I wanted to find the biaxial strain in the (001) plane at which Ti3AlC (Pm-3m) has a density of 4.292 g/cm³ (tolerance 0.007 g/cm³), so I ran the unnamed code with r2SCAN at several settings. I can't choose the setting freely. The runs can be done at -2.25, -1.5, -0.75 and 0 % and at no other values.

At 0 %, the first result was 4.191 g/cm³.

The value so far was too low. Since stretching a crystal usually lowers its density, I knew which side to go to, and the next run at −1.5 % gave 4.290 g/cm³. This is close enough to 4.292 g/cm³, and the search ended with that run.